### Finding the biaxial strain in the (11-20) plane that gives GaAlP2 (R3m) a chosen density

We seek the biaxial strain in the (11-20) plane at which GaAlP2 (R3m) has a density of 3.350 g/cm³, to within 0.005 g/cm³, and we use PBEsol in VASP to find it. Our calculations admit no settings other than -2.25, -1.5, -0.75 and 0 %.

We start the search at 0 %, which gives 3.246 g/cm³. So far the value is too low. Given that stretching a crystal usually lowers its density, the search turns to -0.75 %, where the calculation yields 3.280 g/cm³. From a linear estimate through the last two points, the target lies at about -2.29 %. At -2.25 %, the closest available setting, the calculation gives 3.347 g/cm³. The result is close enough to the target of 3.350 g/cm³, so no further run is needed.